### Searching crystals that contain nitrogen for a target cohesive energy

Goal: find, among 11 crystals that contain nitrogen, a crystal whose cohesive energy is 4.15 eV/atom within 0.07 eV/atom. Calculations use r2SCAN in VASP 6.6.1, one candidate at a time. Below, each candidate with its mean atomic mass, which is known beforehand.

| candidate | structure | mean atomic mass (u) |
|---|---|---|
| BeAl2SiN4 | I-42m | 18.4 |
| GaN | rock salt | 41.9 |
| AlN | zinc blende | 20.5 |
| CdCN2 | R-3m | 38.1 |
| GaN | zinc blende | 41.9 |
| SiCN2 | Pmn2_1 | 17.0 |
| AlN | wurtzite | 20.5 |
| AgPN2 | I-42d | 41.7 |
| Mg2PN3 | Cmc2_1 | 20.3 |
| Cd2SiGeN4 | I-4 | 47.7 |
| GaAlN2 | P3m1 | 31.2 |

Guiding the choice: in earlier results for crystals that contain nitrogen, those with a higher mean atomic mass mostly had a lower cohesive energy.

The search starts with BeAl2SiN4, whose cohesive energy comes out at 5.82 eV/atom. Above target, so the next pick is GaN (rock salt), whose mean atomic mass, 41.9 u, is higher. Result: 3.97 eV/atom. The two most recent results, joined by a straight line, point to a mean atomic mass of roughly 39.6 u. CdCN2, with 38.1 u, is the nearest remaining candidate, and its calculation gave 4.58 eV/atom. The linear estimate from the last two results is a mean atomic mass of about 40.8 u. Of the crystals left, AgPN2, at 41.7 u, is nearest, and it gives 4.11 eV/atom. That matches the target within tolerance, and the search ends with this crystal.